The task is to find, among 14 crystals of space group P3m1, one with a minimum direct gap of 1.466 eV, give or take 0.100 eV. Candidates are calculated one by one with LDA in CP2K 2026.2. Each structure had first been relaxed with PBE, a separate method from that used for the calculations themselves.

The mean atomic mass of each candidate is already known, and is listed below.

| candidate | mean atomic mass (u) |
|---|---|
| MgZnSeS | 50.18 |
| AlGaIn2P4 | 56.28 |
| Mg8TeSe3S4 | 42.95 |
| Mg2CdAsP | 53.38 |
| Cd3SeS2 | 80.05 |
| AlGa2P3 | 43.23 |
| VGaC2 | 36.17 |
| Al2GaN3 | 27.62 |
| YScAlN3 | 33.81 |
| Cd2SeS | 83.96 |
| YAl4BN6 | 24.31 |
| Mg2ZnTe2S | 66.88 |
| ZnPb2Te2S | 127.84 |
| SiC | 20.05 |

Earlier results for crystals of space group P3m1 show that those with a higher mean atomic mass mostly have a smaller minimum direct gap, which helps to guide the choice. We start with AlGaIn2P4, which gives 0.464 eV. To bring the value up, the next choice has a lower mean atomic mass: YAl4BN6, at 24.31 u, giving 2.610 eV. A linear estimate from the two latest results places the target at about 41.35 u in mean atomic mass. Mg8TeSe3S4, at 42.95 u, is the closest remaining candidate, giving 0.909 eV. A straight line through the last two points suggests a mean atomic mass near 36.85 u. Of those left, VGaC2 (36.17 u) comes closest, and yields 1.187 eV. Joining the last two results with a straight line gives a mean atomic mass of about 29.37 u for the target, and among the remaining crystals Al2GaN3 (27.62 u) lies nearest. Its result is 2.780 eV. A straight line through the last two results puts the target at a mean atomic mass of about 34.67 u. The nearest of the remaining candidates is YScAlN3, at 33.81 u, and it gives 1.424 eV. With that result, the search has found its crystal, after six runs.